The task is to find the strain along [001] under uniaxial stress at which Ba4CaZr5O15 (Cmmm) has a volume per atom of 14.53 Å³. A deviation of 0.02 Å³ is allowed. Each run uses rigid-ion Morse in LAMMPS. The calculations can be done only at -2, -1, 0, +1 and +2 %.

At +2 %, the first run gives 14.82 Å³. The result so far is too high. We know that stretching a crystal usually gives it more volume. So the next run uses 0 %. It gives 14.62 Å³.

Draw a straight line through the last two results. It meets the target near −0.9 %. The closest setting we can use is −1 %, which gives 14.53 Å³. The value lies within the tolerance. We stop after three runs.